Among 10 films with (100) faces, we search for one with an ionisation energy of 5.50 eV within 0.08 eV, calculating each candidate separately with PBEsol in VASP.

The band gap of each candidate is known from earlier calculations and is listed in the table below.

| candidate | crystal structure | film | band gap (eV) |
|---|---|---|---|
| TiCdCu2S4(100) | I-42m | 5.4 Å | 1.32 |
| HfGeO4(100) | I-4m2 | 5.7 Å | 2.60 |
| Hg5SeS4(100) | I-4m2 | 8.4 Å | 0.65 |
| LuCrO3(100) | Pnma | 11.0 Å | 0.43 |
| Al3Ga2As4P(100) | I-4m2 | 6.0 Å | 0.17 |
| Na2CdSnTe4(100) | I-42m | 8.2 Å | 1.08 |
| SiGe3Sn2(100) | Imm2 | 8.3 Å, H-capped | 0.41 |
| K2HBrO(100) | P2_1/m | 12.6 Å | 3.38 |
| AlGaO3(100) | C2/m | 11.7 Å | 3.12 |
| Ga3AsP2(100) | I-4m2 | 3.9 Å | 1.69 |

To guide the choice, we use a trend from earlier results for films with (100) faces: those with a larger band gap mostly have a higher ionisation energy. To start, we take HfGeO4(100), which gives 6.43 eV. Too high, then. Next is TiCdCu2S4(100), whose band gap of 1.32 eV is smaller, and it yields 6.00 eV. To bring the value down, Hg5SeS4(100) is calculated (band gap 0.65 eV, smaller): 5.45 eV. Here we have found the crystal in question, and no further run is needed.